Let us ask at what strain along [001] under uniaxial stress the volume per atom of Pd2TeSeS2 (Pc) equals 23.45 Å³, allowing a tolerance of 0.04 Å³. The answer comes from calculations with r2SCAN, made in VASP. We are restricted to the settings 0, +1.2, +2.4 and +3.6 %, since these are the only ones for which calculations can be run.

At 0 %, the starting point, the result is 23.11 Å³. The value so far is too low. Since stretching a crystal usually gives it more volume, the next setting lies on the side that corrects this, and it is +2.4 %. It gives 23.59 Å³. A straight line through the last two points meets the target at about +1.7 %. The nearest available setting, +1.2 %, yields 23.37 Å³. The search ends without a setting that meets the tolerance. The neighbouring settings +1.2 % and +2.4 % give results on either side of 23.45 Å³, and of these +1.2 % comes closest, with 23.37 Å³. Interpolating linearly between them places the target at about +1.6 %.